**On the biaxial strain in the (001) plane required for a given strain normal to the plane of ZrSi (Pnma)**

For ZrSi (Pnma), the biaxial strain in the (001) plane is sought at which the strain normal to the plane equals 1.466 % within a tolerance of 0.200 %. The calculations are done with r2SCAN in the unnamed code. Runs are possible at -3, -1.5, +1.5 and +3 %, and at no intermediate or other setting.

At +3 %, the first calculation yields -1.494 %. With the value too low, the choice of the next setting follows from physics: a crystal that is stretched in a plane usually gets thinner across it. The run at +1.5 % gives -0.746 %. A linear estimate from the last two results places the target at about -2.9 %. The closest setting available, -3 %, gives 1.570 %. This lies within the tolerance of the target value, and no further runs are needed.